## Screening the formation energy of crystals that contain niobium

The candidates are 9 crystals that contain niobium, and the target is a formation energy of -1.509 eV/atom, within 0.070 eV/atom. Calculations with r2SCAN in GPAW treat them one at a time. The mean atomic mass of each candidate is already known and listed below.

| candidate | structure | mean atomic mass (u) |
|---|---|---|
| ZrNbN2 | Imma | 53.04 |
| Ti3TaNbRu5 | Pm | 92.28 |
| NbGe2Sb | R3m | 89.98 |
| TaNb4W2Mo3 | Amm2 | 120.81 |
| HfNb2N3 | P2/m | 67.72 |
| Nb2MoB6 | R-3m | 38.51 |
| Hf2TiNbO8 | Cm | 52.15 |
| Nb2W3C2N3 | P-6m2 | 80.34 |
| Nb2Ge3Pb4C3 | P3m1 | 105.71 |

Earlier results for crystals that contain niobium show that those with a higher mean atomic mass mostly have a higher formation energy, and this guides the choice of candidates. Calculation starts with Hf2TiNbO8, whose formation energy comes out at -3.363 eV/atom. Since the result falls short of the target, the next choice is Ti3TaNbRu5, whose mean atomic mass of 92.28 u is higher. It yields -0.628 eV/atom. A linear estimate from the last two results places the target near a mean atomic mass of 79.35 u. The closest remaining candidate is Nb2W3C2N3 (80.34 u), which yields -0.560 eV/atom. Nb2W3C2N3 does not follow the rule of thumb, since its result lies further from the target. Factors besides the mean atomic mass play a part, and the search continues. The next candidate, ZrNbN2, has a lower mean atomic mass of 53.04 u, chosen because the last result was too high. Its result is -1.538 eV/atom. With this result the crystal sought is found, and no further candidates are examined.